## Finding the thickness of a film with (110) faces that gives TiRu2Si (Heusler) a chosen density of states near the Fermi level

For TiRu2Si (Heusler), we search for the thickness of a film with (110) faces at which the density of states near the Fermi level equals 0.245 states/eV per atom within 0.020 states/eV per atom. All runs use PBEsol in the unnamed plane-wave code. The set of possible settings consists of 6.3, 10.5, 14.7 and 18.9 Å and nothing in between.

We begin with 14.7 Å. The result is 0.310 states/eV per atom. The result lies above the target. To find the direction, we run at 10.5 Å, which yields 0.436 states/eV per atom. The direction is wrong. At 18.9 Å, on the other side, we obtain 0.251 states/eV per atom. This matches the target 0.245 states/eV per atom within the tolerance, so no further run is needed. The search uses three runs.